# Dependence of the density of LiHF2 (R-3m) on the biaxial strain in the (11-20) plane and choice of a working point

The aim of this experiment is to find the biaxial strain in the (11-20) plane at which LiHF2 (R-3m) has a density of 2.137 g/cm³, with a tolerance of 0.007 g/cm³. The runs use PBEsol in VASP. Calculations are available only at the following settings: 0, +1.5, +3 and +4.5 %.

We begin at +1.5 %, which yields 2.224 g/cm³. The present result is too high, and stretching a crystal usually lowers its density. This points to +4.5 % as the next setting. There the value comes out at 2.132 g/cm³. That is within the tolerance, and no further run is needed.